In this exercise I search 11 sheets that contain tin for a density of states near the Fermi level of 0.168 states/eV per atom, within 0.010 states/eV per atom, calculating one candidate at a time with rVV10 in the unnamed code. The table below lists the mean nearest-neighbour distance of each candidate, taken from earlier calculations.

```
candidate,form,mean nearest-neighbour distance (Å)
MgTiSnTe4,single layer,2.874
ZrTaSn2Se8,2 layers,2.676
SiSnTe,2 layers,2.961
In2SnTe2Se2,single layer,2.903
VPtSnS6,2 layers,2.428
TaSnTe4,2 layers,2.850
Sn2TeSeS2,2 layers,2.714
Si6GeSn2PbC6,2 layers,2.027
SnPbTeSe2,3 layers,2.930
VSnS4,single layer,2.444
TiSnSe4,4 layers,2.630
```

For sheets that contain tin, a larger mean nearest-neighbour distance has mostly gone with a higher density of states near the Fermi level in earlier results, and this guides my choice.

For MgTiSnTe4, the first candidate, I get a density of states near the Fermi level of 0.530 states/eV per atom.

This is too high, so I take a crystal with a smaller mean nearest-neighbour distance next: Si6GeSn2PbC6, whose mean nearest-neighbour distance is 2.027 Å. It gives 0.174 states/eV per atom.

With this result I have found the crystal I was looking for.